We look for the pressure that brings the maximum zone-centre phonon frequency without LO shift of Ga (Cmce) to 266.3 cm⁻¹, within 4.0 cm⁻¹, using PBEsol calculations in the unnamed plane-wave code. Each candidate setting must come from this list: 0, 5, 10 and 20 GPa.

Starting at 0 GPa, we get 236.1 cm⁻¹. The search starts at an extreme setting, and the value there is too low. That leaves only one direction to go. Setting 5 GPa comes next and yields 264.5 cm⁻¹. This result lies close enough to the target of 266.3 cm⁻¹, and the search ends after two runs.